# Searching among films that contain lutetium for a given ionisation energy

Our task is to find, among 14 films that contain lutetium, a crystal whose ionisation energy is 3.42 eV, within 0.20 eV. Each candidate is calculated in turn with PBEsol, using GPAW 26.7.0. We start from values of band gap that were already calculated for every candidate:

```
candidate       crystal structure    film  band gap (eV)
LuPO4(110)               I4_1/amd   4.8 Å            4.4
LuNbO4(110)              I4_1/amd   7.6 Å            3.6
Lu2BiP(11-20)                R-3m   4.0 Å            0.7
LaLuO3(001)                  Pnma   5.8 Å            3.1
LuCuS2(11-20)                P3m1   5.7 Å            1.2
Lu2O3(0001)                 P-3m1  17.2 Å            3.6
Li2LuBiS4(010)               C2/m   9.6 Å            1.1
LuYO3(11-20)             P6_3/mmc   7.3 Å            2.6
LuCuIN(11-20)                P3m1   5.6 Å            1.0
LuF3(10-10)                 P-3m1   6.7 Å            6.6
LuNiSb(110)          half-Heusler   4.4 Å            0.2
LuNiP(110)           half-Heusler   4.1 Å            0.2
Lu2Si2O7(110)                C2/m   5.3 Å            3.5
LuAuSn(110)          half-Heusler   4.6 Å            0.2
```

Among films that contain lutetium, a larger band gap has mostly gone together with a higher ionisation energy in earlier results, and this guides our choice.

1. Starting with LuCuIN(11-20), we obtain 3.84 eV.
2. The result is above the target. We therefore try LuNiSb(110), with a smaller band gap of 0.2 eV, and obtain 3.56 eV.

This crystal meets the requirement, which completes the search.